This section identifies a crystal among 14 crystals of space group R3m whose Debye temperature equals 824.78 K within 30.00 K. Each candidate is calculated in turn with PBEsol in VASP.

We list the volume per atom of all candidates, taken from earlier calculations, in the table below.

| candidate | volume per atom (Å³) |
|---|---|
| Al3GaAs3P | 22.2 |
| ScAl2GaN4 | 9.3 |
| GeSnTeSe | 26.4 |
| B12AsP | 8.9 |
| Sc2AlGaN4 | 10.0 |
| Zn2HgS3 | 21.2 |
| Zn4HgS5 | 20.4 |
| RbK3ZnP2 | 34.4 |
| Al3In2As2P3 | 23.3 |
| ScCdSbS | 29.3 |
| Li3NbTeS3 | 28.5 |
| Sn2Pb3Se3S2 | 26.4 |
| NbAg3TeS3 | 26.9 |
| AlGa2In2As5 | 24.9 |

The choice of candidates follows a trend seen in earlier results for crystals of space group R3m. In these, a larger volume per atom usually comes with a lower Debye temperature.

The search begins with Zn2HgS3, which yields 256.62 K. The value falls short of the target. We therefore choose B12AsP, whose volume per atom is smaller at 8.9 Å³, and obtain 1195.76 K. To bring the value down, we move to Sc2AlGaN4, which has a larger volume per atom (10.0 Å³). Its result is 811.90 K. This crystal is therefore the one we look for, and the search ends.